## Finding the right pressure for the mean nearest-neighbour distance of Sb (Pm-3m)

The question was at which pressure the mean nearest-neighbour distance of Sb (Pm-3m) reaches 3.1238 Å, to within 0.0010 Å. I've tried to answer it with RPBE calculations in VASP 6.6.1. I should mention that I'm limited to 0, 0.5, 1 and 1.5 GPa, and runs at any other setting aren't possible.

Starting at 1 GPa, I obtained 3.1146 Å.

So far the value had come out too low. As pressure usually brings the atoms closer together, the sensible next step was 0.5 GPa, and that run gave 3.1244 Å. That falls within the tolerance, so no further runs were needed.